# Choosing the biaxial strain in the (001) plane at which GeO2 (rutile) attains a required minimum direct gap

At which biaxial strain in the (001) plane does the minimum direct gap of GeO2 (rutile) reach 1.463 eV, to within 0.010 eV? Calculations with revPBE in GPAW 26.7.0 are used to find out. All structures had first been relaxed with PBEsol, and the calculations were then done on them. Calculations can be run only at the following settings: -1.5, -0.75, 0, +0.75 and +1.5 %.

Starting at +0.75 %, we obtain 1.338 eV. This is below the target. With only one result, the direction is not yet known, so a second run at −0.75 % is needed. It yields 1.470 eV. The value lies inside the tolerance, so the search finishes with two runs. An interpolation between the runs puts the point of exactly 1.463 eV at roughly −0.670 %.